# Target volume per atom of InFeCo2 (Heusler): determination of the required pressure

Sought is the pressure at which InFeCo2 (Heusler) has a volume per atom of 12.52 Å³, within 0.03 Å³. Calculations with PBEsol in VASP are used. Runs are restricted to 0, 3, 6 and 9 GPa, and no other settings can be used.

The first run, at 0 GPa, gives 12.72 Å³.

It is known that pressure lowers the volume per atom. With the current value too high, 6 GPa was therefore chosen next, and 12.35 Å³ was obtained.

Linear estimation from the last two runs gives about 3.2 GPa. The run is made at 3 GPa, the closest available, with the result 12.53 Å³.

Since the target is reached within the tolerance, the search is complete.